This search looks for a crystal with a band gap of 3.57 eV, within 0.20 eV, among 12 crystals that contain yttrium. Each candidate in turn gets a TASK calculation in GPAW. Before these calculations, we relax all crystal structures with PBEsol.

Below, each candidate appears with its known mean atomic mass.

| candidate | structure | mean atomic mass (u) |
|---|---|---|
| YAl7N8 | P3m1 | 24 |
| YPtBi | half-Heusler | 164 |
| Y2SeO2 | I4/mmm | 58 |
| YScAlN3 | Imm2 | 34 |
| YScP2O8 | I-4m2 | 27 |
| YAlO3 | R-3c | 33 |
| YInN2 | R-3m | 58 |
| YScInN3 | Imm2 | 48 |
| Y2CoAgBi2 | R3m | 127 |
| YNiBi | half-Heusler | 119 |
| YPO4 | I4_1/amd | 31 |
| YScN2 | C2/m | 40 |

The choice follows a trend in earlier results for crystals that contain yttrium: where the mean atomic mass is higher, the band gap is mostly smaller.

The search begins with YScInN3. Its band gap comes out at 2.11 eV. Too low, so we turn to YAl7N8, whose mean atomic mass of 24 u is lower. It gives 3.68 eV. This meets the target of 3.57 eV, and the search stops after two runs.